## Setting the uniaxial stress of CoCuH4O4 (P-1) by varying the strain along [100] under uniaxial stress

At which strain along [100] under uniaxial stress does the uniaxial stress of CoCuH4O4 (P-1) reach 0.6 GPa, within 0.1 GPa? Calculations with rVV10 in the unnamed code answer this. Runs can only be done at -1.6, -0.8, +0.8 and +1.6 %. Nothing in between is available.

The search begins at -1.6 %, with a result of -1.0 GPa.

The value so far is too low. Since more stretching needs more tensile stress, the next run moves to +0.8 %, which gives 0.5 GPa. That is close enough to the target of 0.6 GPa, so the search stops here after two runs.